At which pressure does the volume per atom of Ga3InO6 (Cm) reach 10.40 Å³, within 0.06 Å³? We answer this with PBEsol calculations in VASP. The available settings are 0, 3, 6, 9 and 12 GPa, and no others can be used for a run.

The starting run at 0 GPa comes out at 11.65 Å³.

At this point the value is too high. Recall that pressure lowers the volume per atom. Following this, we move to 3 GPa, which gives 10.76 Å³.

The direction was right, the step too short. At 9 GPa, further on, the result is 10.38 Å³.

That is within the tolerance, and the search ends here.